The target is a volume per atom of 24.659 Å³ for CdTe (rock salt), within 0.200 Å³. The setting to vary is the share of Te replaced by Se. Each run uses PBEsol in VASP 6.6.1. We can run the calculation at 0, 25, 50, 75 and 100 % only.

At 25 %, the first run gives 25.936 Å³.

This is above the target. With only one run, the direction is unclear. So we also run at 75 %. The result is 23.612 Å³.

A linear estimate from the last two runs gives about 52 %. The closest setting we can use is 50 %. The result is 24.795 Å³.

The result is close enough to 24.659 Å³. The search ends after three runs.